TiSi2O6 (C222): setting the volume per atom with the strain along [010] under uniaxial stress

The question here is at which strain along [010] under uniaxial stress the volume per atom of TiSi2O6 (C222) reaches 15.51 Å³, within 0.01 Å³. We answer it with rigid-ion Morse calculations in LAMMPS 22 Jul 2025. The available settings are limited to -2.4, -1.6, -0.8 and 0 %.

Starting at -1.6 %, the result is 15.43 Å³. Our current value is too low, and stretching a crystal usually gives it more volume. The search therefore moves to -0.8 %, which gives 15.48 Å³. From a straight line through the previous two runs, the estimate is about -0.32 %. The next run is at 0 %, as near to it as we can get, giving 15.52 Å³. This lies within the tolerance around the target of 15.51 Å³, and the search stops after three runs.